So for TaS2 (single layer), we're looking for the share of S replaced by Se where the work function comes out at 5.79 eV, within 0.02 eV. The runs are PBE, done in SIESTA. We can't pick any setting we like. We can run at 0, 25, 62.5, 75 and 100 %, and only there.

At 100 %, the result is 5.48 eV. That's our starting point. Too low at the extreme setting. So we can drop that end and look only the other way. 75 % is next. The result is 5.58 eV.

A linear estimate from the last two runs says about 22 %. Closest available is 25 %. It gives 5.80 eV. That is within the tolerance. We stop here.

Here is the full list of runs, in the order they were done.

\begin{tabular}{lr}
\hline
share replaced (\%) & work function (eV) \\
\hline
100 & 5.48 \\
75 & 5.58 \\
25 & 5.80 \\
\hline
\end{tabular}